**The biaxial strain in the (001) plane that gives FeGe2 (I4/mcm) a chosen density of states near the Fermi level**

For FeGe2 (I4/mcm), the aim is to locate the biaxial strain in the (001) plane at which the density of states near the Fermi level equals 0.471 states/eV per atom within 0.004 states/eV per atom. The runs below were done with PBEsol in GPAW 26.7.0. Calculations for this entry are available only at -2, -1, 0, +1 and +2 %.

The search begins at +1 %, where the result is 0.455 states/eV per atom.

The result is below what is sought. To learn which way the setting should change, a second calculation is done at 0 %, which gives 0.472 states/eV per atom. This result lies within the tolerance, and the search ends.